This search looks for a crystal with a Young's modulus of 181 GPa, within 7 GPa, among 11 crystals of three elements. Each candidate in turn gets a PET-OMat-S calculation in UPET.

Earlier calculations provide the following values of the volume per atom for the candidates.

```
candidate,volume per atom (Å³)
TaAl2Rh (P4/mmm),15.39
MnPtTe2 (P-3m1),22.23
MnSnO4 (Cmmm),11.19
CoAgAs4 (P2_1/c),17.99
YGaN2 (P-6m2),14.79
BaMnF6 (Fm-3m),21.89
HfWSi (Ima2),16.42
Ta3AlNi8 (R3m),12.63
V2SiN (P4/mmm),11.85
Al5CoNi (R3m),14.09
GeSn3O8 (P-4m2),13.40
```

The choice follows a trend in earlier results for crystals of three elements: where the volume per atom is larger, the Young's modulus is mostly lower.

1. The first candidate is MnPtTe2, with a Young's modulus of 40 GPa.
2. This is too low, so the next candidate has a smaller volume per atom: Al5CoNi, at 14.09 Å³. It gives 92 GPa.
3. To bring the result up toward the target, we choose a smaller volume per atom: MnSnO4 with 11.19 Å³, giving 199 GPa.
4. A linear estimate from the last two results points to a volume per atom near 11.68 Å³. The closest remaining candidate is V2SiN, at 11.85 Å³, and it yields 181 GPa.

This crystal is the one the search looks for, so the search ends here.